### Which of the films that contain silicon has the required surface energy?

We are given 10 films that contain silicon and wish to find one whose surface energy lies within 0.050 J/m² of 0.992 J/m². The surface energy is computed for a single candidate at a time, with PBEsol in the unnamed code. The following table lists the mean nearest-neighbour distance of the candidates, as found in earlier calculations.

\begin{tabular}{lrrr}
\hline
candidate & crystal structure & film & mean nearest-neighbour distance (Å) \\
\hline
Fe3NiSi2(010) & Amm2 & 7.8 Å & 2.331 \\
CaLi2SiO4(100) & I-42m & 5.0 Å & 1.774 \\
ZrSiC2(11-20) & P3m1 & 4.9 Å & 1.944 \\
NbMnSi2(001) & P2\_1 & 9.5 Å & 2.375 \\
HfPtSi(110) & Pnma & 5.0 Å & 2.485 \\
NbW2SiGe5(010) & Cm & 4.7 Å & 2.601 \\
NiPdSi4(11-20) & R-3m & 7.9 Å & 2.358 \\
VCoSi(010) & Pnma & 7.0 Å & 2.280 \\
HfSiO4(010) & Cmmm & 6.5 Å & 1.825 \\
PtIrSiGe(010) & Pmc2\_1 & 6.1 Å & 2.361 \\
\hline
\end{tabular}

Among films that contain silicon, a larger mean nearest-neighbour distance has mostly gone with a higher surface energy in earlier results, and this guides which candidate to try.

Take NbW2SiGe5(010) first. Its calculated surface energy is 1.859 J/m². Since the value is too high, we choose VCoSi(010), with a smaller mean nearest-neighbour distance of 2.280 Å, and obtain 3.337 J/m². With VCoSi(010) the value has moved the wrong way, which shows that the mean nearest-neighbour distance is not the only factor. We carry on with the search. To bring the value down, we move to HfSiO4(010), whose mean nearest-neighbour distance of 1.825 Å is smaller. Its result is 1.051 J/m². From a linear estimate, a mean nearest-neighbour distance of about 1.813 Å should hit the target. Of the remaining crystals, CaLi2SiO4(100) is closest at 1.774 Å, and its result is 0.996 J/m². This is the crystal that meets the target of 0.992 J/m², and we stop after four runs.